Finding the biaxial strain in the (001) plane at which TaIrSi2 (Pmn2_1) reaches a target density

The density of TaIrSi2 (Pmn2_1) depends on the biaxial strain in the (001) plane. Runs with PET-OMat-S in UPET are used to find where it comes to 12.07 g/cm³, within 0.04 g/cm³. Runs can only be done at -3, -1.5, 0, +1.5 and +3 %. Nothing in between is available.

We start at 0 % and obtain 12.30 g/cm³. So far the result is too high. It is known that stretching a crystal usually lowers its density. This points to +3 % as the next setting, and it gives 11.89 g/cm³.

A straight line through the two latest runs crosses the target at about +1.7 %. The run at +1.5 %, nearest to this, gives 12.10 g/cm³. This meets the tolerance, which ends the search after three runs.